For Co (hcp), I look for the thickness of a film with (0001) faces at which the mean nearest-neighbour distance comes to 2.4613 Å, within 0.0010 Å, using MEAM in LAMMPS. I can run the calculations at 6, 10.1, 14.1 and 18.1 Å and at no other settings.

I start at 18.1 Å and get 2.4770 Å. The first run was made at an extreme of the available settings, and the value obtained was too high. Only the settings on one side therefore remain, and 10.1 Å is taken next. It gives 2.4613 Å. That is within the tolerance, and the search stops here.